## A screen of crystals that contain indium by maximum zone-centre phonon frequency without LO shift

The target is a maximum zone-centre phonon frequency without LO shift of 322.14 cm⁻¹, within 20.00 cm⁻¹. There are 11 crystals that contain indium to choose from. Candidates are calculated one by one, using MACE-MPA-0 in MACE. The table below shows the bulk modulus for each candidate. These values come from earlier calculations.

\begin{tabular}{lr}
\hline
candidate & bulk modulus (GPa) \\
\hline
Y2ScInO6 (R3) & 144 \\
YInN2 (R-3m) & 139 \\
GdGa2InO6 (Cm) & 110 \\
Mg2AlInO5 (P6\_3/mmc) & 144 \\
KSrIn3P4 (P-43m) & 39 \\
Y2GaInN4 (P2/m) & 145 \\
GaIn5As3N3 (Cm) & 74 \\
GaInTeSe (C2) & 13 \\
AlGa2In2P5 (R3m) & 76 \\
Al3InSbAs3 (Cm) & 63 \\
GaInBi2Se6 (P-6m2) & 48 \\
\hline
\end{tabular}

For crystals that contain indium, earlier results link two properties. When the bulk modulus is higher, the maximum zone-centre phonon frequency without LO shift is mostly higher. The search follows this trend.

1. First comes GaInBi2Se6. Its result is 204.97 cm⁻¹.
2. That is too low. So the next crystal should have a higher bulk modulus. The choice is AlGa2In2P5, with a bulk modulus of 76 GPa. It gives 420.94 cm⁻¹.
3. A straight line through the last two results puts the target at a bulk modulus of about 63 GPa. Among the crystals left, Al3InSbAs3 comes nearest, at 63 GPa. It gives 327.49 cm⁻¹.

This is the crystal we were looking for.